Using PBEsol in the unnamed plane-wave code, we go through 11 crystals that contain vanadium one by one, looking for a density of states near the Fermi level of 0.55 states/eV per atom within 0.03 states/eV per atom.

Below is the mean nearest-neighbour distance of each candidate, as found in earlier calculations.

```
candidate	mean nearest-neighbour distance (Å)
V3WSi2C2 (P3m1)	2.1616
V2WCN2 (Amm2)	2.0905
NbVCS (R3m)	2.2045
TaV2MoGe2 (P4mm)	2.5498
VPb2O4 (I4/mmm)	2.1087
Ti2VWSi4 (Pmm2)	2.5604
Nb2VN3 (P-6m2)	2.1479
Ba2VCoO6 (Pmm2)	2.0204
Ta2V (I4/mmm)	2.7144
VWCS (R3m)	2.1770
V7Co (I4/mmm)	2.5139
```

Earlier results for crystals that contain vanadium show that those with a larger mean nearest-neighbour distance mostly have a higher density of states near the Fermi level, which helps choose where to look next. First up is TaV2MoGe2, with a density of states near the Fermi level of 0.75 states/eV per atom. The result is too high, so the next mean nearest-neighbour distance should be smaller. V7Co has 2.5139 Å. It gives 0.88 states/eV per atom. The step to V7Co went against expectations and away from the target. The mean nearest-neighbour distance alone does not decide the outcome, and we continue from here. Being too high, this points towards a smaller mean nearest-neighbour distance. The candidate NbVCS, with a mean nearest-neighbour distance of 2.2045 Å, gives 0.53 states/eV per atom. This crystal meets the requirement, which finishes the search after three runs.